For Li2TaNbO6 (I4mm), which biaxial strain in the (001) plane gives a band gap of 2.07 eV? A result within 0.01 eV counts. We find out with PBEsol in ABINIT. The calculations can be done at -0.75, 0, +0.75 and +1.5 %. No other settings are available.

We start at 0 %. The result is 1.98 eV. We are below the target, but one run gives no direction. The second run, at +0.75 %, gives 1.90 eV. Draw a straight line through the last two results. It hits the target near -0.84 %. We run at -0.75 %, the closest setting we have, and get 2.07 eV. This is close enough to the target of 2.07 eV, and we stop after three runs.